Setting the biaxial strain in the (100) plane to obtain a given volume per atom for NiPtGe2 (Pm)

Calculations with PET-OMat-S in UPET locate the biaxial strain in the (100) plane at which the volume per atom of NiPtGe2 (Pm) comes to 15.056 Å³, accepting a deviation of 0.030 Å³. We compute this quantity only at -2.4, -1.2, 0, +1.2 and +2.4 %.

We start at 0 % and obtain 15.322 Å³. So far the value is too high. The known trend that stretching a crystal usually gives it more volume points toward -2.4 %, and the run there produces 15.056 Å³. This run satisfies the tolerance and completes the search.